At which strain along [1-100] under uniaxial stress does the minimum direct gap of GaIn3Te2Se2 (P3m1) come to 0.188 eV, within 0.009 eV? Calculations with PBE+D3(BJ), carried out in CP2K 2026.2, are used to answer this. All calculations use crystal structures that had previously been relaxed with r2SCAN+D3(BJ). A run may be performed at each of the settings -2, -1, 0 and +1 %, but at no other setting.

The first run, at −1 %, gives 0.322 eV. As the value exceeds the target and one point gives no direction, a second calculation is carried out at −2 %. It yields 0.379 eV. A linear estimate from the last two results places the target at about +1.4 %. The closest setting available, +1 %, gives 0.192 eV. The target is thus met within the tolerance, and the search concludes after three runs.